At which biaxial strain in its plane does the band gap of Ge3SnSe4 (single layer) come to 1.314 eV? The answer is found by calculations with HSE06@PBE in GPAW. A deviation of up to 0.030 eV is accepted. Structure relaxation was done in a separate step with PBE. Only the settings -1.6, -0.8, 0, +0.8 and +1.6 % are available for runs.

The search starts at 0 %. The result is 1.479 eV. Since the value is too high, the setting has to change. Which way to change it is unknown after one run. The run at −1.6 % gives 1.181 eV. Fitting a straight line to the last two runs gives an estimate of −0.89 %. The run is made at −0.8 %, the nearest available setting. The result is 1.332 eV. This meets the tolerance. The workflow ends the search.